We want the strain along [1-100] under uniaxial stress at which the volume per atom of BaZrS2 (R-3m) comes to 23.534 Å³, give or take 0.009 Å³, and we are finding it with PBE in GPAW. Only 0, +0.75, +1.5 and +2.25 % are open to us as settings for the runs.

We started at +1.5 % and got 23.593 Å³.
So far the result is too high. Since stretching a crystal usually gives it more volume, we moved to 0 % next, and that gave 23.476 Å³.
From the last two points, a straight line hits the target at roughly +0.74 %. The closest setting on offer is +0.75 %, with a result of 23.534 Å³.
That is within the tolerance, so the search ends here after three runs.